The task is to find the pressure at which Ba (bcc) has a density of 3.9 g/cm³, within 0.1 g/cm³. For this, calculations are made with PBEsol in Quantum ESPRESSO. The choice of settings is limited, since a run can be set up only at 0, 1.5, 3, 4.5 and 6 GPa.

The first run is made at 6 GPa, and a value of 5.8 g/cm³ is obtained. A value that is too high has been obtained. As pressure raises the density, the next run is made at 3 GPa. This run yields 5.0 g/cm³. By a linear estimate through the last two points, about −1.1 GPa would be needed. The run is therefore made at 0 GPa, the nearest available setting, and gives 3.9 g/cm³. The required accuracy has been reached, and the search is finished with three runs.